Using PET-OMat-S in UPET, I calculate the density of one candidate at a time, looking among 9 crystals of space group Cm for a value of 4.79 g/cm³ within 0.20 g/cm³. The table shows the mean atomic mass, which is known for all candidates.

```
candidate       mean atomic mass (u)
Al2PN                          24.74
InAgSn                        113.80
Mg2ZnCd2Se2S3                  59.29
Al2Ga3Sb2As2P                  68.75
Al4Ga4AsN7                     34.99
Al3Ga3Sb4As2                   77.25
Ta3Te5Se                      139.98
Si6GeC3                        27.72
AlGa3In2Sb4As2                 91.89
```

Within crystals of space group Cm, earlier results link a higher mean atomic mass to a higher density in most cases. I let this steer the search. Starting with Mg2ZnCd2Se2S3, I obtain 3.94 g/cm³. The result is below the target. Next is Al3Ga3Sb4As2, whose mean atomic mass is higher at 77.25 u. It gives 4.61 g/cm³. It matches the target of 4.79 g/cm³, and I stop after two runs.